Calculations with rigid-ion Morse in LAMMPS are used to find the strain along [010] under uniaxial stress that brings the density of GdScO3 (Pnma) to 6.488 g/cm³ within 0.004 g/cm³. Only the following settings can be evaluated: -0.8, 0, +0.8 and +1.6 %.

An initial run is made at 0 % and gives 6.543 g/cm³. With the result too high, the next setting is chosen on the side indicated by physics: stretching a crystal usually lowers its density. The run at +1.6 % returns 6.490 g/cm³. This satisfies the tolerance, and the search is concluded.